### The biaxial strain in its plane at which GeBiSbTe4 (single layer) reaches a given mean nearest-neighbour distance

To find the biaxial strain in its plane at which GeBiSbTe4 (single layer) has a mean nearest-neighbour distance of 2.9754 Å (within 0.0020 Å), calculations were run with PBEsol using GPAW 26.7.0. The data set contains runs for 0, +1.2, +2.4 and +3.6 %, and for no other settings.

The search starts at 0 %, where the result is 2.9452 Å. The value so far is too low. Since stretching a crystal usually moves its atoms apart, the next run uses +1.2 %, which gives 2.9565 Å. From a straight line through the last two points, the target lies at about +3.2 %. The run at +3.6 %, which is closest to that, gives 2.9761 Å. That lies close enough to the target of 2.9754 Å, so no further runs are needed.